We search for the biaxial strain in its plane at which the minimum direct gap of MoO3 (single layer) reaches 2.356 eV within 0.030 eV, computing each run with LDA in GPAW 26.7.0. The crystal structures stem from an earlier relaxation with r2SCAN. We restrict the calculations to the settings -2, -1, 0, +1 and +2 %, since the setup admits no others.

At 0 %, the first calculation yields 2.687 eV. We are above the target and do not yet know the direction, so we probe -1 %. The result is 2.537 eV.

Drawing a straight line through the last two results, we expect the target at about -2.2 %. The run at -2 %, the nearest setting, yields 2.372 eV. We accept -2 %, which gives 2.372 eV and thus meets the target after three runs.